## Screening crystals that contain ruthenium by elastic constant C12

The goal is a crystal with an elastic constant C12 of 92 GPa, within 5 GPa. The candidates are 10 crystals that contain ruthenium. We compute them one after another with SevenNet-l3i5 in SevenNet. Known values of the formation energy, from earlier calculations, are listed for each candidate in the table.

```
candidate   structure  formation energy (eV/atom)
TiNbRu2        P4/mmm                     -0.4949
Ba2TiRuO6      P4/mmm                     -2.4028
AlRu2Mo       Heusler                     -0.5069
Cs4PtRuF12      P-3m1                     -2.3073
Ba2ZrRuO6       Fm-3m                     -2.4977
FeNiRu2Si8        R3m                     -0.4100
TaNb2Ru2W        P4mm                     -0.1651
NiRuSi2        P4/mmm                     -0.4833
Ba2RuSnO6       Fm-3m                     -1.9123
TaAgRu2       Heusler                      0.0132
```

In earlier results for crystals that contain ruthenium, a higher formation energy usually accompanies a higher elastic constant C12. Candidates are chosen with this in mind.

We compute Ba2TiRuO6 first and obtain 115 GPa. The result is too high. We therefore pick a crystal with a lower formation energy: Ba2ZrRuO6, at -2.4977 eV/atom. It gives 92 GPa. This lies within the tolerance, so this crystal is the one looked for.